### Thickness of a film with (10-10) faces required for a chosen surface energy in Ta2C (CdI2 type)

At what thickness of a film with (10-10) faces does the surface energy of Ta2C (CdI2 type) reach 3.234 J/m², within 0.001 J/m²? We answer this with PET-OMat-S calculations in UPET 0.3.1. We can carry out calculations at 5.4, 8.1, 10.8 and 13.5 Å, and at no other settings.

A first calculation at 13.5 Å yields 3.236 J/m². Starting from an extreme setting gave a value above the target. That leaves only the settings on one side, and 8.1 Å comes next, at 3.219 J/m². Between 8.1 Å and 13.5 Å the target must be crossed, so 10.8 Å comes next. It gives 3.234 J/m². That is within the tolerance of the target, so the search stops here.